The task is to find, among 10 crystals that contain arsenic, a crystal with a band gap of 0.37 eV within 0.05 eV. We use LDA+SOC in GPAW and treat the candidates one by one. A relaxation with PBEsol precedes these calculations and fixes the crystal structures. Before any calculation, we have the mean atomic mass of every candidate, as follows.

```
candidate            mean atomic mass (u)
Ga3As2P (Pmm2)                         65
Cu2AsF (P-4m2)                         55
In3AgAs2Se2 (P-4m2)                    95
AlInAs2 (P-4m2)                        73
Ga3Sb3As2N4 (P3m1)                     65
In3CuAs2Se2 (P-4m2)                    89
Al3As2P (Cm)                           44
Al3As2P (Imm2)                         44
Al3AsP2 (P3m1)                         36
In3AuAs2Se2 (P-4m2)                   106
```

The choice of the next candidate follows a trend seen in earlier results for crystals that contain arsenic: a higher mean atomic mass mostly comes with a smaller band gap. A first calculation, for Ga3As2P, returns 0.65 eV. This result is too high, so we turn to a crystal with a higher mean atomic mass: AlInAs2, whose mean atomic mass is 73 u. It gives 0.39 eV. The result meets the target of 0.37 eV, so this crystal is the one sought.